Among 13 crystals that contain aluminium, which has a formation energy of -2.932 eV/atom, within 0.100 eV/atom? To find out, we calculated the formation energy of one candidate at a time with PBE in Quantum ESPRESSO 7.5. From earlier calculations, the volume per atom of each candidate is known. We list these values here.

```
candidate    structure  volume per atom (Å³)
ScAl2In2N5         R3m                  13.5
Al2Cu            P-3m1                  14.7
AlInAsP            R3m                  24.9
Al3Co             R-3m                  14.4
YAlO3             R-3c                  10.4
TaAlO4          I4_1md                  10.6
Al3CoCuRu         Amm2                  12.8
Ti3Al2Mo3C4       P3m1                  12.5
Al3BSb2As2        Amm2                  23.9
Al2CuO4         spinel                   9.7
AlGa5N6             Cm                  11.6
InAlSb2             Cm                  26.0
Al2Cu3Rh3         R-3m                  13.6
```

Among crystals that contain aluminium, a larger volume per atom mostly goes with a higher formation energy, according to earlier results. This guides which candidate to try next. We started with YAlO3, which gives -3.275 eV/atom. This is below the target, so we turned to Ti3Al2Mo3C4, whose volume per atom of 12.5 Å³ is larger. Its result is -0.518 eV/atom. From the last two results, a straight line suggests a volume per atom of about 10.7 Å³. The nearest candidate still available is TaAlO4, with 10.6 Å³, and its result is -2.871 eV/atom. With this result, the crystal is identified after three runs.